For 9 crystals of four elements, the effective electron mass is calculated with PBEsol in SIESTA, candidate by candidate, until one reaches 0.14 mₑ within 0.01 mₑ.

Values of the band gap, known from earlier calculations, are available for every candidate:

| candidate | band gap (eV) |
|---|---|
| Na2Mg2CS (P4mm) | 0.60 |
| K2Ca2SbAs (P4mm) | 1.51 |
| LuYAl2O6 (Fm-3m) | 2.91 |
| YNbPb2O6 (Fm-3m) | 2.18 |
| AlGa3SbAs3 (Pm) | 0.32 |
| ZnCu2SiS4 (I-4) | 1.92 |
| NaMg2AlSe4 (I-42m) | 2.43 |
| Y2GaInN4 (P-42m) | 0.43 |
| ZrSi3Ge2N8 (R-3m) | 0.57 |

Earlier results for crystals of four elements show that those with a larger band gap mostly have a larger effective electron mass. The search uses this to choose the next candidate. For ZrSi3Ge2N8, the first candidate, the result is 0.27 mₑ. The result is too high, so the next candidate has a smaller band gap: AlGa3SbAs3, with 0.32 eV. It gives 0.03 mₑ. Linear estimate from the last two results: a band gap of about 0.43 eV. Nearest candidate left: Y2GaInN4, with 0.43 eV, giving 0.22 mₑ. Result of the search: no match. Over three runs, the computed values together with the search rule have placed the expected band gap between 0.32 eV and 0.43 eV, and no untried candidate is in that range. The closest value obtained is 0.22 mₑ for Y2GaInN4.